Matching a target volume per atom among crystals that contain zinc

Among 11 crystals that contain zinc, we look for a crystal whose volume per atom equals 23.4 Å³ within 0.5 Å³. Each candidate is calculated in turn with PET-OMat-S in UPET.

The table collects the mean atomic mass of the candidates, which we know before starting.

| candidate | mean atomic mass (u) |
|---|---|
| Zn3Cd3P4 (P-43m) | 65.73 |
| MgZnO2 (R-3m) | 30.42 |
| Zn2CdO3 (Cm) | 48.53 |
| MgZnSe2 (Fd-3m) | 61.91 |
| Zn3As2 (P4_2/nmc) | 69.20 |
| ZnAu2SnTe4 (I-42m) | 136.05 |
| Mn3ZnTe4 (P-3m1) | 92.57 |
| Zn3SO2 (Cmc2_1) | 43.37 |
| ZnIn2SnP4 (Amm2) | 67.20 |
| MgSc4ZnSe8 (F-43m) | 64.38 |
| Zn2Fe3Ni5 (P4/mmm) | 59.18 |

We rely on earlier results for crystals that contain zinc, in which a higher mean atomic mass mostly accompanies a larger volume per atom, to select among the candidates.

A first calculation for Zn3Cd3P4 gives 21.5 Å³. Being below the target, this points to a crystal with a higher mean atomic mass, and Zn3As2, at 69.20 u, yields 21.1 Å³. The result for Zn3As2 moves away from the target, against the rule of thumb, so mean atomic mass alone does not determine the outcome. We continue the search. Since the result is too low, the next candidate has a higher mean atomic mass. For Mn3ZnTe4 (92.57 u), we obtain 23.5 Å³. This crystal meets the requirement, and no further candidates need checking.